Among 10 crystals that contain phosphorus, we look for one with a Young's modulus of 219.76 GPa, to within 7.00 GPa. Candidates are calculated one after another with PET-MAD-S 1.6+D3(BJ) in UPET. Previous calculations supply the volume per atom for all candidates. They are collected in the following table.

\begin{tabular}{lrr}
\hline
candidate & structure & volume per atom (Å³) \\
\hline
GaP & wurtzite & 19.9 \\
Al2GaIn2P5 & R3m & 22.2 \\
Al2In2SbAs2P & Pm & 26.0 \\
Al5In3As2P6 & C2 & 22.6 \\
TaRuP & half-Heusler & 16.5 \\
AlBPN & P3m1 & 11.3 \\
Al6SbAsP4 & Cm & 21.9 \\
Al3Ga3Sb3AsP2 & P31m & 24.6 \\
Ga5SbAs2P2 & R3m & 22.5 \\
TaP & I4\_1md & 15.4 \\
\hline
\end{tabular}

For crystals that contain phosphorus, earlier results link volume per atom and Young's modulus: where the volume per atom is larger, the Young's modulus is mostly lower. This trend guides the choice. First comes Al3Ga3Sb3AsP2, whose Young's modulus is 89.90 GPa. Too low, so we move to a smaller volume per atom. For TaRuP, with 16.5 Å³, the result is 215.42 GPa. The match is within the tolerance, so the search over crystals is complete.